# Choosing the pressure to tune the change in volume per atom of Co3Ru2Si10 (R-3m)

Using VASP 6.6.1 and PBEsol, we sought the pressure at which the change in volume per atom of Co3Ru2Si10 (R-3m) comes to -2.36 %, with a tolerance of 0.20 %. Runs are available only at 2.5, 5, 7.5 and 10 GPa.

First result: -4.62 %, at 10 GPa. Since the first run was already at an end of the range and came out too low, all remaining settings lie on one side. 7.5 GPa is next and gives -3.57 %.

A linear estimate from the last two runs puts the target at about 4.6 GPa, so we run the closest setting, 5 GPa, and get -2.46 %. The target, -2.36 %, is met within tolerance, and the search ends.